The target is a volume per atom of 23.4 Å³, within 0.4 Å³, among 10 crystals that contain sulfur. Each candidate is calculated separately with PBE in VASP. The candidates and their known mean atomic mass are as follows:

| candidate | structure | mean atomic mass (u) |
|---|---|---|
| MgZn2HgSe2S2 | P1 | 72.21 |
| RbS4I | F-43m | 56.77 |
| MgS | P6_3mc | 28.18 |
| BaSrHf2S6 | P-6m2 | 77.43 |
| LiInS2 | I-42d | 46.47 |
| RuS2 | rutile | 55.06 |
| ZrWS4 | I-4 | 67.22 |
| ZnPb2S3 | P3m1 | 95.99 |
| NaLi4Tl3S4 | P-43m | 66.01 |
| MgCuS2 | P-6m2 | 37.99 |

The choice is guided by earlier results for crystals that contain sulfur: where the mean atomic mass is higher, the volume per atom is mostly larger as well.

The first result, for ZrWS4, is 26.9 Å³. This is above the target. A candidate with a lower mean atomic mass should help, and RbS4I has one, at 56.77 u. Its result is 38.4 Å³. Against the rule of thumb, RbS4I moved the result away from the target. The mean atomic mass alone does not decide, and the search continues. Since the value exceeded the target, the next candidate was chosen with a lower mean atomic mass. The calculation for MgS (28.18 u) yielded 23.0 Å³. MgS meets the target with 23.0 Å³, after three runs.